The aim is to find the biaxial strain in the (100) plane at which LiBiO2 (P4mm) attains a density of 7.29 g/cm³, to within 0.01 g/cm³. Calculations with r2SCAN+D4 in VASP 6.6.1 provide the answer. Only the settings 0, +1.5, +3 and +4.5 % enter the calculations, so the answer must come from among them.

At 0 %, the first calculation yields 7.38 g/cm³. The value so far is too high. Since stretching a crystal usually lowers its density, the search moves to +1.5 %, which gives 7.29 g/cm³. The value now falls within the tolerance, which ends the search after two runs.